## Selecting crystals of space group Cm by effective electron mass

The search looks among 11 crystals of space group Cm for one with an effective electron mass of 0.109 mₑ ± 0.006 mₑ. Candidates are calculated one by one with PBE in GPAW 26.7.0. Crystal structures were taken from earlier r2SCAN relaxations.

Values of band gap from earlier calculations are available for all candidates and are shown in the following table.

```
candidate	band gap (eV)
Mg6Se5S	2.617
GaAl3As4	1.107
Mg3Zn3Se5S	1.714
ZnCd9Hg2S12	0.886
ZnCd5Se5S	0.677
Zn2Cd3HgTe6	0.427
AlGa3P2N2	0.411
Tl3AsSe2S	0.700
Zn2Cd3HgSe6	0.367
Al3Ga2Sb4As	0.576
Zn2Cd9HgS12	1.071
```

For crystals of space group Cm, earlier results indicate that the effective electron mass is mostly larger where the band gap is larger. The choice of candidates follows this trend.

First, Zn2Cd3HgSe6 is calculated. Its effective electron mass is 0.047 mₑ. Too low. Next is ZnCd9Hg2S12, whose band gap is larger at 0.886 eV. Result: 0.107 mₑ. With this result the crystal in question is found, after two runs.